The strain along [100] under uniaxial stress at which the volume per atom of Ba2TiSnO6 (P4/mmm) reaches 13.394 Å³, within 0.005 Å³, is sought by calculations with PBEsol in VASP 6.6.1. Only the settings -0.5, 0, +0.5 and +1 % are available for runs.

A value of 13.363 Å³ results from the initial run at −0.5 %. The value obtained so far is too low. Since stretching a crystal usually gives it more volume, +0.5 % was run next, and 13.431 Å³ was obtained. By linear estimate, the target should be reached at about −0.04 %. The next run is therefore made at 0 %, which gives 13.396 Å³. The target of 13.394 Å³ is thereby met within the tolerance. No further runs are needed.